### The strain normal to the plane of WMo3Se4S4 (P3m1) as the biaxial strain in the (0001) plane is varied

We want to know the biaxial strain in the (0001) plane for which the strain normal to the plane of WMo3Se4S4 (P3m1) comes to -0.89 % within 0.09 %. Calculations with PBE+D3(BJ), carried out in VASP 6.6.1, will tell us. The calculations in this exercise can only be run at the following settings: -2.4, -1.2, +1.2 and +2.4 %.

As a starting point we take +1.2 %, and the result is -0.43 %. Since the value is too high and a crystal that is stretched in a plane usually gets thinner across it, there is no need to test settings on the other side. The next run, at +2.4 %, produces -0.85 %. That is close enough to the target of -0.89 %, and the search stops after two runs.